Which of the crystals of space group C2/m that contain silver has the wanted Fermi velocity

Aim: among 10 crystals of space group C2/m that contain silver, find one with a Fermi velocity of 2.722 ×10⁵ m/s, within 0.400 ×10⁵ m/s. Candidates are calculated one by one with PBE in VASP. The table lists the volume per atom of each candidate, as known from earlier calculations.

| candidate | volume per atom (Å³) |
|---|---|
| Ag | 17.8 |
| NiAg2Hg | 17.0 |
| CuAgO2 | 13.1 |
| InAgSb2 | 25.7 |
| Al3Ag | 16.9 |
| Al2NiAg | 14.7 |
| InAgSn2 | 25.5 |
| InAg | 21.8 |
| Ga2InAg | 20.6 |
| CoCu2Ag | 13.3 |

Earlier results for crystals of space group C2/m that contain silver show that a larger volume per atom mostly goes with a higher Fermi velocity, which guides the choice. Starting with NiAg2Hg, the calculated Fermi velocity is 6.488 ×10⁵ m/s. The result is too high. Next comes CoCu2Ag, whose volume per atom is smaller (13.3 Å³). It gives 2.980 ×10⁵ m/s. The result meets the target of 2.722 ×10⁵ m/s, which ends the search with this crystal.